**A search over crystals of space group Immm that contain selenium for a given lattice parameter a**

The task is to pick out, from 9 crystals of space group Immm that contain selenium, a crystal whose lattice parameter a is 4.14 Å within 0.01 Å. Each candidate is calculated in turn with LDA, using SIESTA 5.4.2.

The mean atomic mass of each candidate is already known and is listed below.

| candidate | mean atomic mass (u) |
|---|---|
| Zn2BeSe3 | 63 |
| Mg2ZnTeSe2 | 67 |
| ZnHg2TeSe2 | 125 |
| Zn2PbSe3 | 96 |
| Zn2HgSe3 | 95 |
| BiSbSe3 | 114 |
| ZnPb2TeSe2 | 128 |
| ZnCd2TeSe2 | 96 |
| Mg5Se4S | 47 |

Among crystals of space group Immm that contain selenium, a higher mean atomic mass has mostly gone with a larger lattice parameter a in earlier results. That helped decide which candidate to try.

First came Zn2PbSe3. Its lattice parameter a came out at 3.86 Å. The value is too low, so the next choice was ZnPb2TeSe2, whose mean atomic mass is higher at 128 u. It came out at 4.14 Å. With 4.14 Å, ZnPb2TeSe2 meets the target of 4.14 Å. In all, this took two runs.